At which thickness of a film with (010) faces would the minimum direct gap of Zn2Cd2TeSe3 (Cm) come to 1.60 eV, within 0.05 eV? This was determined by PBEsol calculations in GPAW. Runs were possible only at the following settings: 4.2, 6.3, 8.4 and 10.5 Å.

The first run, at 4.2 Å, gave 2.39 eV. A value that was too high came from the first run, which had used the setting at the end of the range. The search therefore continued with 8.4 Å on the only side left, and this run gave 1.60 eV. This met the tolerance, and no further runs were needed. In total, two runs were made.